Problem: find the pressure for which the density of ZnPbS2 (R-3m) is 6.69 g/cm³, within 0.02 g/cm³. Method: calculations with LAK, carried out in VASP. The available settings are 0, 2, 4 and 6 GPa, and no other values can be run.

A first run is made at 0 GPa, and it gives 6.35 g/cm³. The value so far is too low. Since pressure raises the density, the next setting to try is 4 GPa, which gives 6.69 g/cm³. This meets the target of 6.69 g/cm³ within the tolerance, and the search ends.